For Si5Ge6Sn (P3m1), the biaxial strain in the (0001) plane is to be found at which the in-plane stress equals -4.5 GPa within 0.4 GPa. To this end, a series of calculations is performed in SevenNet with SevenNet-l3i5. Runs were possible at -3, -1.5, +1.5 and +3 % only, and the discussion below is confined to these settings.

The search begins at +1.5 %, where the result is 1.9 GPa. At -3 %, the calculation gives -4.2 GPa. This setting was selected because the preceding value was too high and because more stretching needs more tensile stress. This lies within the tolerance, and the search therefore ends after two runs.